The goal is a density of 9.917 g/cm³, within 0.010 g/cm³, for WSi2 (I4/mmm), and the setting we vary is the pressure. All runs use r2SCAN in GPAW. Only the settings 0, 1.5, 3, 4.5 and 6 GPa are available for runs, so the search is limited to these.

At 0 GPa, the first calculation yields 9.856 g/cm³. Our current value is too low. Physics points the way here: pressure raises the density. Following that, we moved to 1.5 GPa and obtained 9.920 g/cm³. The result is within the tolerance, which completes the search after two runs. By interpolation between the runs, exactly 9.917 g/cm³ corresponds to about 1.43 GPa.